At which isotropic strain would the energy above the undeformed crystal of Cu2ZnSnS4 (I-4) come to 9.6 meV/atom, within 2.0 meV/atom? This was determined by PBEsol calculations in the unnamed plane-wave code. Runs were possible only at the following settings: +0.75, +1.5, +2.25 and +3 %.

A first calculation was made at +0.75 %. The result was 2.4 meV/atom.

At this point the result was too low. It is known that the energy rises as the crystal is deformed further. The search therefore moved to +1.5 %, which gave 9.3 meV/atom.

The result lay close enough to the target of 9.6 meV/atom, so the search stopped here.